### MgAl2C2 (P-3m1) and the biaxial strain in the (11-20) plane needed for a target volume per atom

We look for the biaxial strain in the (11-20) plane that brings the volume per atom of MgAl2C2 (P-3m1) to 11.103 Å³, within 0.030 Å³, using PBEsol calculations in VASP 6.6.1. Each candidate setting must come from this list: -1.6, -0.8, 0, +0.8 and +1.6 %.

The search opens at 0 % with a result of 11.390 Å³. The value so far is too high. Since stretching a crystal usually gives it more volume, the next run moves to -0.8 %, which gives 11.246 Å³. Drawing a straight line through the two latest points puts the target near -1.59 %. At -1.6 %, the nearest setting we can use, the value is 11.105 Å³. That meets the target of 11.103 Å³ within the tolerance, so no further runs are needed.